Pt (fcc), density of states near the Fermi level. Want 2.21 states/eV per atom, within 0.01 states/eV per atom. Will scan thickness of a film with (111) faces. PBEsol calculations in FLEUR. Relaxation was done separately, with PBE. Settings are limited to 6.9, 11.5, 16 and 20.6 Å. Other values cannot be run.

First run at 11.5 Å: 2.08 states/eV per atom. Too low. One run does not show which way to go. Second run at 16 Å: 1.97 states/eV per atom.

Wrong way. Tried the other side, at 6.9 Å: 2.21 states/eV per atom. This is within the tolerance of the target. The search ends.